**Selection of a crystal with a target refractive index from crystals of two elements**

Among 12 crystals of two elements, the one with a refractive index of 1.705, within 0.050, is sought. The refractive index is calculated with AM05 in VASP for one candidate at a time. Below, each candidate is listed with its band gap from earlier calculations.

<table>
<tr><th>candidate</th><th>structure</th><th>band gap (eV)</th></tr>
<tr><td>KCl</td><td>rock salt</td><td>5.152</td></tr>
<tr><td>SiO2</td><td>Pa-3</td><td>4.451</td></tr>
<tr><td>GeN2</td><td>Pa-3</td><td>2.260</td></tr>
<tr><td>MgS</td><td>rock salt</td><td>2.776</td></tr>
<tr><td>BeO</td><td>zinc blende</td><td>6.705</td></tr>
<tr><td>Li2O</td><td>antifluorite</td><td>4.925</td></tr>
<tr><td>MgS</td><td>zinc blende</td><td>3.436</td></tr>
<tr><td>BeO</td><td>P4_2/mnm</td><td>7.158</td></tr>
<tr><td>CaF2</td><td>fluorite</td><td>7.375</td></tr>
<tr><td>Li2S</td><td>antifluorite</td><td>3.342</td></tr>
<tr><td>MgS</td><td>NiAs type</td><td>3.392</td></tr>
<tr><td>SiC</td><td>zinc blende</td><td>1.233</td></tr>
</table>

Among crystals of two elements, earlier results show that the refractive index is mostly lower where the band gap is larger. The candidates are chosen with this in mind.

The calculation of MgS (rock salt) is carried out first and gives 2.334. This result is above the target, so a crystal with a larger band gap is taken next: KCl, whose band gap is 5.152 eV. It gives 1.516. From the last two results, a linear estimate points to a band gap of roughly 4.603 eV. Among those left, SiO2 is closest with 4.451 eV. It returns 2.006. A linear estimate from the last two results places the target near a band gap of 4.882 eV. The closest remaining candidate is Li2O, at 4.925 eV, which yields 1.697. The target is thereby met within the tolerance, and this crystal is taken as the one looked for.